### Finding the biaxial strain in the (0001) plane that gives PdRh (R-3m) the volume per atom we want

For PdRh (R-3m), we look for the biaxial strain in the (0001) plane that brings the volume per atom to 14.73 Å³, within 0.02 Å³. Each run uses PET-MAD-S 1.6 in UPET 0.3.1. We can only run calculations at 0, +0.75, +1.5 and +2.25 %, so those are the settings we have to work with.

Our first try is at +1.5 %, and it comes out at 14.60 Å³. Right now we are too low. Here the physics helps: stretching a crystal usually gives it more volume. That points us to +2.25 %, which gives 14.73 Å³. Close enough: the result sits within the tolerance, so the search ends here.